The longitudinal speed of sound of crystals of space group R3m and the search for a given value

Among 9 crystals of space group R3m, I looked for one with a longitudinal speed of sound of 5.6 km/s, within 0.1 km/s, calculating the longitudinal speed of sound with SevenNet-l3i5 in SevenNet for one candidate at a time. As a starting point, here are the volumes per atom of the candidates from earlier calculations.

```
candidate  volume per atom (Å³)
Cu2PtIr                   13.85
GaCdSbSe                  29.86
TiNbPb2O6                 13.29
Al2Cu2Rh                  13.81
Hf4TiCN4                  11.49
BaTiO3                    13.55
BaSrIN                    30.29
GaInSb2                   33.32
HfMoSiC                   14.37
```

In earlier results for crystals of space group R3m, the volumes per atom and longitudinal speeds of sound mostly move in opposite directions, a larger volume per atom going with a lower longitudinal speed of sound. I used this when choosing among the candidates. I began with Hf4TiCN4, whose longitudinal speed of sound came out as 6.0 km/s. The result being too high, the next candidate was HfMoSiC, which has a larger volume per atom (14.37 Å³). It gave 5.5 km/s. This is the crystal sought. The search took two runs in total.